# Screening films with (10-10) faces that contain cobalt for a target density of states near the Fermi level

The aim is to find, among 11 films with (10-10) faces that contain cobalt, one with a density of states near the Fermi level of 1.106 states/eV per atom, within 0.040 states/eV per atom. We calculate the density of states near the Fermi level for one candidate at a time with PBE in VASP.

Earlier calculations give the mean nearest-neighbour distance of each candidate, listed below.

```
candidate        crystal structure                     film  mean nearest-neighbour distance (Å)
Al2Co(10-10)                 P-3m1                    9.5 Å                                2.525
CoAg(10-10)                   R-3m                    6.3 Å                                2.524
CoPt(10-10)                   R-3m                    3.9 Å                                2.488
CoNi2Si6(10-10)              P-3m1                    6.6 Å                                2.301
AlCo2Si2(10-10)              P-3m1                   10.2 Å                                2.280
Co(10-10)                 P6_3/mmc                    6.5 Å                                2.440
CoIr(10-10)              NiAs type                    9.2 Å                                2.556
CoRu(10-10)                  P-3m1                    4.6 Å                                2.473
CoRh(10-10)              NiAs type                    4.6 Å                                2.476
Co4Ru(10-10)                     –  11 Å, Ru at the surface                                2.477
Co2Pd(10-10)             CdI2 type                    4.6 Å                                2.386
```

Since earlier results for films with (10-10) faces that contain cobalt show a larger mean nearest-neighbour distance mostly going with a higher density of states near the Fermi level, the search follows that pattern when choosing candidates.

Starting with CoNi2Si6(10-10), we get 0.530 states/eV per atom.

That is too low, so next comes a crystal with a larger mean nearest-neighbour distance: Co(10-10), at 2.440 Å. It gives 1.123 states/eV per atom.

So this is the crystal we were looking for.